### Locating a crystal with a set density of states near the Fermi level among films that contain lanthanum

The density of states near the Fermi level of 12 films that contain lanthanum is calculated one candidate at a time, with PBE in VASP, until one reaches 2.2 states/eV per atom within 0.1 states/eV per atom.

Values of the mean nearest-neighbour distance, taken from earlier calculations, are listed for all candidates.

```
candidate         crystal structure                     film  mean nearest-neighbour distance (Å)
LaHg(110)                 CsCl type                    8.3 Å                               3.3150
BaSr2LaMg4(010)                   –   8 Å, La at the surface                               3.3464
LaMn2Se3(001)                     –   9 Å, Mn at the surface                               2.7936
La3ZnAl2Ga3(100)                  –  13 Å, Zn at the surface                               2.8486
La2ZnAu(110)                 P4/mmm                    5.4 Å                               3.0494
CaLa5(010)                     C2/m                    5.6 Å                               3.5808
LaAl2Ge2(11-20)               P-3m1                    6.5 Å                               2.6579
LaPdRuSn2(100)                I-4m2                    6.7 Å                               2.6942
LaY(10-10)                NiAs type                    9.6 Å                               3.5760
LaNi2P2(100)                 I4/mmm                    4.0 Å                               2.3494
LaAlNiSb(100)                Pmn2_1                    8.5 Å                               2.6259
LaMn2Si2(101)                I4/mmm                    3.8 Å                               2.4971
```

Within films that contain lanthanum, earlier results show mean nearest-neighbour distance and density of states near the Fermi level mostly rising together, a larger mean nearest-neighbour distance with a higher density of states near the Fermi level. This guides the search.

For LaPdRuSn2(100), the first candidate, the density of states near the Fermi level is 0.6 states/eV per atom. The value lies below the target, so CaLa5(010) is chosen for its larger mean nearest-neighbour distance, 3.5808 Å. It yields 2.2 states/eV per atom. This is within the tolerance, and the search stops at this crystal after two runs.